## Density of crystals that contain hafnium: search for a target value

The search looks among 11 crystals that contain hafnium for one with a density of 11.73 g/cm³, within 0.20 g/cm³. Candidates are calculated one by one with r2SCAN in the unnamed code.

The mean atomic mass is already known for each candidate:

| candidate | structure | mean atomic mass (u) |
|---|---|---|
| HfRuSi | P-62m | 102.5 |
| HfAlCoRh | P4mm | 91.8 |
| HfTa2Nb2N5 | R3m | 79.6 |
| HfTiPb2O6 | P4mm | 73.7 |
| BaSrHfTiO6 | P4/nmm | 54.7 |
| ZrHf2SiO8 | Pmmm | 50.4 |
| HfTiO4 | P-3m1 | 48.4 |
| HfTiInCuO6 | R3 | 50.1 |
| La2MgHfO6 | R-3 | 57.7 |
| Hf3GeO8 | C2/m | 61.3 |
| ZrHfTi2O8 | C2/m | 41.1 |

Earlier data on crystals that contain hafnium show that the density is mostly higher where the mean atomic mass is higher. This holds for crystals that contain hafnium and directs the search.

A first calculation for ZrHf2SiO8 yields 7.25 g/cm³.

With the value too low, the next candidate is HfTa2Nb2N5, with a higher mean atomic mass (79.6 u). It yields 12.17 g/cm³.

Linear estimation places the target at a mean atomic mass near 77.0 u. Among the candidates left, HfTiPb2O6 lies nearest, at 73.7 u, and its result is 9.02 g/cm³.

Expected range for the mean atomic mass: 73.7 u to 79.6 u, from the results so far and the search rule. Target: 11.73 g/cm³. No untried candidate falls inside this range. Nearest computed value: 12.17 g/cm³, for HfTa2Nb2N5.